The aim is to find the strain along [11-20] under uniaxial stress for which SiC (P6_3mc) has a mean nearest-neighbour distance of 1.8593 Å, with a tolerance of 0.0010 Å. Each run is a calculation with Tersoff in LAMMPS 22 Jul 2025. Keep in mind that runs exist for -3, -1.5, 0, +1.5 and +3 % only.

The search begins with a run at 0 %. The result is 1.8710 Å. The value so far is too high. Since stretching a crystal usually moves its atoms apart, the next run moves to -3 %, which gives 1.8555 Å.

The target lies between the results at -3 % and 0 %, so the next run is at -1.5 %, between the two. It gives 1.8595 Å. The result lies within the tolerance, and no further runs are needed.